Finding the biaxial strain in its plane that gives WSe2 (single layer) a chosen mean nearest-neighbour distance

In this example we want to find the biaxial strain in its plane at which the mean nearest-neighbour distance of WSe2 (single layer) comes to 2.553 Å, within 0.001 Å. We answer this with calculations using PBE in CP2K. Only 0, +1, +2 and +4 % are available as settings for the runs, and any answer must be chosen from among them.

Our first calculation, at 0 %, yields 2.546 Å. Because the current value is too low, we need to push it the other way. Here a basic physical fact helps: stretching a crystal usually moves its atoms apart. Following it, we choose +1 % and obtain 2.553 Å. That result is close enough to the target, 2.553 Å, and the search ends after two runs.